# Si2GeSn (P-4m2): the volume per atom as a function of the biaxial strain in the (110) plane

For Si2GeSn (P-4m2), the volume per atom is to be brought to 23.82 Å³, within 0.03 Å³, by varying the biaxial strain in the (110) plane. Calculations with LDA in VASP 6.6.1 supply the values. Only the settings -1, -0.5, 0, +0.5 and +1 % can be computed.

At −0.5 %, the starting point, the result is 23.41 Å³. The value so far is too low. Since stretching a crystal usually gives it more volume, the next setting is 0 %. It gives 23.55 Å³. A straight line through the last two runs reaches the target at about +0.96 %. The nearest available setting is +1 %, which gives 23.82 Å³. With the target at 23.82 Å³, the result falls within the tolerance. The search therefore stops.